With PW91 in SIESTA 5.4.2, 8 crystals that contain fluorine are calculated one at a time until a bulk modulus within 1.0 GPa of 30.0 GPa is found.

The volume per atom of each candidate is known from earlier calculations and is listed below.

```json
[
  {"candidate": "InH2F", "structure": "P4/mmm", "volume per atom (Å³)": 15.8},
  {"candidate": "CsCaF3", "structure": "cubic perovskite", "volume per atom (Å³)": 19.0},
  {"candidate": "KF", "structure": "rock salt", "volume per atom (Å³)": 19.7},
  {"candidate": "Cs2NaInF6", "structure": "Fm-3m", "volume per atom (Å³)": 18.4},
  {"candidate": "LiZnAlF6", "structure": "P312", "volume per atom (Å³)": 10.5},
  {"candidate": "Cs2CaHgF6", "structure": "Fm-3m", "volume per atom (Å³)": 19.5},
  {"candidate": "CsF", "structure": "rock salt", "volume per atom (Å³)": 27.8},
  {"candidate": "RbF", "structure": "rock salt", "volume per atom (Å³)": 23.3}
]
```

Earlier results for crystals that contain fluorine show that those with a larger volume per atom mostly have a lower bulk modulus. This guides the choice of candidates.

1. Candidate 1: Cs2NaInF6. Result: 38.0 GPa.
2. Above target. Next: KF, larger volume per atom (19.7 Å³). Result: 29.8 GPa.

This crystal meets the target of 30.0 GPa, which concludes the search after two runs.